Searching crystals of the NiAs type for a chosen Fermi velocity

We're looking among 11 crystals of the NiAs type for one with a Fermi velocity of 10.035 ×10⁵ m/s, give or take 0.200 ×10⁵ m/s. Each candidate is calculated with HSE06 in the unnamed code, one after the other. Each candidate's volume per atom is already known from earlier calculations, and the table shows them.

```json
[
  {"candidate": "PtPb", "volume per atom (Å³)": 22.019},
  {"candidate": "PdPb", "volume per atom (Å³)": 21.882},
  {"candidate": "NbSe", "volume per atom (Å³)": 17.386},
  {"candidate": "CoSn", "volume per atom (Å³)": 16.410},
  {"candidate": "RhPb", "volume per atom (Å³)": 20.313},
  {"candidate": "CoS", "volume per atom (Å³)": 12.232},
  {"candidate": "TiGe", "volume per atom (Å³)": 17.701},
  {"candidate": "AuSi", "volume per atom (Å³)": 17.873},
  {"candidate": "RhSn", "volume per atom (Å³)": 18.807},
  {"candidate": "NbTe", "volume per atom (Å³)": 21.043},
  {"candidate": "NbS", "volume per atom (Å³)": 15.248}
]
```

Among crystals of the NiAs type, a larger volume per atom has mostly gone with a higher Fermi velocity in earlier results, so we can use the volume per atom as a guide.

Let's begin with NbSe. Its Fermi velocity is 5.875 ×10⁵ m/s. The result is below the target, so we pick a crystal with a larger volume per atom, namely PtPb at 22.019 Å³, and get 11.177 ×10⁵ m/s. Using a straight line through the two latest results, we'd want a volume per atom of about 21.021 Å³. Among those left, NbTe is nearest at 21.043 Å³, and its result is 5.490 ×10⁵ m/s. A linear estimate from the last two results points to a volume per atom of roughly 21.823 Å³. So we take PdPb, whose volume per atom is 21.882 Å³, and get 9.956 ×10⁵ m/s. This is close enough to the target of 10.035 ×10⁵ m/s, so the search can stop with this crystal.